At which pressure does Cd3Ni4Ge3 (P2/m) reach a lattice parameter b of 3.920 Å, within 0.009 Å? Runs with PET-OMat-S in UPET answer this. Runs are possible only at 0, 5, 10, 15 and 20 GPa.

The starting run, at 10 GPa, yields 3.988 Å.
Current result: too high. Because pressure usually shortens the lattice parameters, 20 GPa is the setting to try next. The run gives 3.915 Å.
This result is close enough to 3.920 Å, and the search ends.